For Sn4TeSeS2 (Pm), the biaxial strain in the (001) plane is to be found at which the strain normal to the plane comes to 1.2 % ± 0.1 %. Each setting is calculated with rVV10 in the unnamed plane-wave code. The possible settings for a run are limited to -2.4, -1.2, +1.2 and +2.4 %, so the answer has to be found among these values.

The first run, at −1.2 %, gives 0.7 %. The present result is too low, and a crystal that is stretched in a plane usually gets thinner across it. This points to −2.4 % as the next setting. There the value comes out at 1.4 %. Settings −2.4 % and −1.2 % are adjacent, and their results enclose the target of 1.2 %. Both miss it by more than the tolerance. The best available choice is −2.4 %, which gives 1.4 %. A straight line between the two points crosses the target near −2.1 %.